Searching among crystals of space group Pm for a target band gap

We want a crystal with a band gap of 2.346 eV, within 0.200 eV, from a list of 14 crystals of space group Pm. Method: B3LYP, program: VASP, one candidate per run. The crystal structures were relaxed beforehand with PBEsol. For guidance, the mean atomic mass of each candidate, already known:

```
candidate,mean atomic mass (u)
ZrHfTi2O8,41
AlInAsP,62
Mg6ScAl2GaO12,23
Mg2Zn2Te3Se,80
Si2GeN4,26
BiSbTe2S,124
AlGaIn4N6,53
MgZn4Cd3O8,47
MgGeO2,32
Mg2ZnHgTe3Se,97
Ge5SnN8,42
Al4SbAsP2,46
MgZnGe2O4,37
ZrHf2TiO8,52
```

In earlier results for crystals of space group Pm, those with a higher mean atomic mass mostly showed a smaller band gap. So we lean on the mean atomic mass when choosing. The first run is ZrHfTi2O8, giving 4.606 eV. The last result is above the target, so the search moves to a higher mean atomic mass. Mg2Zn2Te3Se, with 80 u, gives 2.129 eV. Too low, so we chose AlGaIn4N6, with a lower mean atomic mass of 53 u. It gives 1.632 eV. Not what the rule of thumb predicted: AlGaIn4N6 is further off. Mean atomic mass isn't everything here. On to the next. Since the value falls short of the target, the search moves to a lower mean atomic mass. Ge5SnN8, at 42 u, gives 3.428 eV. Drawing a straight line through the two latest points suggests a mean atomic mass near 49 u. So next is MgZn4Cd3O8 (47 u): 2.207 eV. That settles it: this is the crystal we were looking for.